### Locating the thickness of a film with (10-10) faces at which AlN (wurtzite) reaches a set band gap

For AlN (wurtzite), we look for the thickness of a film with (10-10) faces at which the band gap equals 3.27 eV to within 0.01 eV. Each run uses r2SCAN in the unnamed code. Only the settings 8.1, 10.8, 13.5 and 16.2 Å can be computed, and the search is restricted to them.

A first run at 10.8 Å yields 3.18 eV. The result falls short of the target. To find the direction, we run at 16.2 Å and obtain 3.26 eV. This is within the tolerance, so the search stops here.